Search over biaxial strain in the (001) plane for a wanted mean nearest-neighbour distance of GaInTe2 (I222)

At which biaxial strain in the (001) plane does the mean nearest-neighbour distance of GaInTe2 (I222) reach 2.891 Å within 0.003 Å? Determined by calculations with PBE in the unnamed code. The available settings are limited to -4.5, -3, -1.5 and 0 %.

Starting at 0 %, the result is 2.910 Å.

−1.5 % comes next, because the value is too high and stretching a crystal usually moves its atoms apart. It yields 2.893 Å. That matches 2.891 Å within tolerance, and the search stops here, after two runs.